We search for the biaxial strain in the (001) plane that brings the Fermi velocity of Hf2CN (P4/mmm) to 9.046 ×10⁵ m/s within 0.004 ×10⁵ m/s, using PBE in FLEUR. The crystal structures stem from an earlier PBEsol relaxation. Runs are available at -2.4, -1.6, -0.8 and 0 % and at no other setting.

Our first run uses −0.8 % and returns 9.070 ×10⁵ m/s. Too high so far. Lacking a direction from a single run, we calculate at −2.4 % and obtain 9.123 ×10⁵ m/s.

From the last two runs, a linear estimate puts the target at about −0.08 %. The run at 0 %, the nearest available setting, returns 9.043 ×10⁵ m/s. With this the search reaches 9.046 ×10⁵ m/s within the tolerance and stops.